The aim was to find which of 10 films with (010) faces had an electron affinity of 3.827 eV, within 0.100 eV. The electron affinity was calculated for one candidate at a time with r2SCAN+D4 in VASP. All crystal structures came from an earlier relaxation with r2SCAN.

The band gap of each candidate was known from earlier calculations and is listed below.

| candidate | crystal structure | film | band gap (eV) |
|---|---|---|---|
| AlIn2SbP2(010) | Imm2 | 8.6 Å | 0.852 |
| SrSO3(010) | P2_1/m | 10.5 Å | 4.536 |
| AlGa2As3(010) | Imm2 | 18.1 Å | 1.190 |
| NaHO(010) | P2_1/m | 8.4 Å | 3.267 |
| Al2GaBi3(010) | Imm2 | 20.2 Å | 0.229 |
| CdP2(010) | Pna2_1 | 11.0 Å | 1.092 |
| LaCO(010) | C2/m | 7.9 Å | 3.238 |
| Au2O3(010) | Fdd2 | 12.8 Å | 0.429 |
| Ga3Sb2As(010) | Imm2 | 19.0 Å | 0.568 |
| NaHS(010) | P2_1/m | 9.0 Å | 3.857 |

For films with (010) faces, earlier results indicated that the electron affinity is mostly smaller where the band gap is larger. This was used to pick candidates. The search started from AlIn2SbP2(010), which gave 3.959 eV. Being too high, this pointed to a crystal with a larger band gap. The choice was CdP2(010), with 1.092 eV, and it gave 3.843 eV. This crystal satisfied the target within the tolerance, and no further candidates were checked.